# Finding a target maximum gap near the Fermi level among point defects in crystals that contain silicon

The question is which of these 12 point defects in crystals that contain silicon has a maximum gap near the Fermi level of 5.191 eV, within 0.200 eV. The maximum gap near the Fermi level is calculated with r2SCAN in the unnamed plane-wave code, one candidate at a time. Here is the distance to the site's neighbours of each candidate, taken from earlier calculations:

```
candidate,crystal structure,defect,mean distance to neighbours (Å)
SiGe4,I-4m2,"P-doped, cell of 30 atoms",2.4282
ScInSi2O7,C2,"Zn-doped, cell of 44 atoms",2.1568
CdSiP2,I-42d,"Te-doped, cell of 32 atoms",2.7344
Ba3SiO5,I4/mcm,"Se-doped, cell of 36 atoms",2.2273
K6Si2O7,P2_1/c,"Cl-doped, cell of 30 atoms",2.3571
MgCu2SiSe4,Pmn2_1,"Cl-doped, cell of 32 atoms",2.5863
Zn2SiGeAs4,I-4,"In-doped, cell of 32 atoms",2.5893
CdCuAgSiSe4,I-4,"Bi-doped, cell of 32 atoms",2.8537
Si3GeO8,C2,"B-doped, cell of 48 atoms",1.4604
SiGe,P-6m2,"Ga-doped, cell of 72 atoms",2.4010
HfSiC2,P3m1,"Ga-doped, cell of 72 atoms",2.1175
Sr3SiO,Pnma,"Ge-doped, cell of 40 atoms",3.3775
```

Among point defects in crystals that contain silicon, a larger distance to the site's neighbours has mostly gone with a smaller maximum gap near the Fermi level in earlier results, so the next candidate is chosen accordingly. Starting with Bi-doped CdCuAgSiSe4, the calculated maximum gap near the Fermi level is 0.269 eV. That is too low, so the next pick has a smaller distance to the site's neighbours: B-doped Si3GeO8, with 1.4604 Å. It gives 5.054 eV. This is close enough to 5.191 eV, and the search ends here after two runs.